This workflow searches 8 crystals that contain oxygen for one whose minimum direct gap equals 8.9 eV to within 0.1 eV, calculating candidates one after another with r2SCAN0 in the unnamed plane-wave code.

For each candidate, the mean nearest-neighbour distance is known from previous calculations. The values are as follows.

```
candidate  structure  mean nearest-neighbour distance (Å)
HfSiO4      I4_1/amd                                1.696
WO3           P4/nmm                                1.800
TiSnO4        I4_1md                                1.957
Cs2Pb2O3        R-3m                                2.450
HfSnO4        I4_1md                                2.053
Cs2Sn2O3        R-3m                                2.369
SnO2          rutile                                2.041
Cs2Ge2O3        R-3m                                2.230
```

For crystals that contain oxygen, a larger mean nearest-neighbour distance has mostly been found together with a smaller minimum direct gap in earlier results. The search uses this to decide which candidate to calculate next.

The search starts with SnO2, and the calculation gives 4.4 eV.

With the last result too low, HfSiO4 is chosen next for its smaller mean nearest-neighbour distance of 1.696 Å. Its calculation gives 8.9 eV.

The result matches the target of 8.9 eV within the tolerance, so the search stops with this crystal.